Take Sn (I4/mmm). Which strain along [100] under uniaxial stress gives it a volume per atom of 26.918 Å³, to within 0.004 Å³? We'll find out by running r2SCAN in VASP 6.6.1. We can't pick any setting we like. We can run at -3.6, -2.4, -1.2 and 0 %, and only there.

First run: 0 %. Result: 27.137 Å³. So far the value is too high. We know that stretching a crystal usually gives it more volume. So the next setting is -1.2 %. It gives 27.048 Å³. Put a straight line through those two points. The target sits at roughly -3.0 %. We run -2.4 %, the nearest setting, and get 26.928 Å³.

Right direction, too small a step. Next is -3.6 %. Result: 26.917 Å³. Close enough to 26.918 Å³. We can stop. If we interpolate between the runs, we'd hit exactly 26.918 Å³ at about -3.49 %.